Tuning CdH2O2 (P-3m1) to a chosen band gap by varying the number of layers

For CdH2O2 (P-3m1), we look for the number of layers at which the band gap comes to 2.540 eV within 0.020 eV. All runs use r2SCAN+rVV10 and are done in VASP 6.6.1. Runs can be done at 1, 2, 3 and 4 layers, but not at any setting in between or beyond.

The search begins at 3 layers, with a result of 2.404 eV. That is too low, and one run does not show which way to go, so a second run is made at 2 layers. It gives 2.538 eV. That meets the target: at 2 layers the result is 2.538 eV, after two runs in total.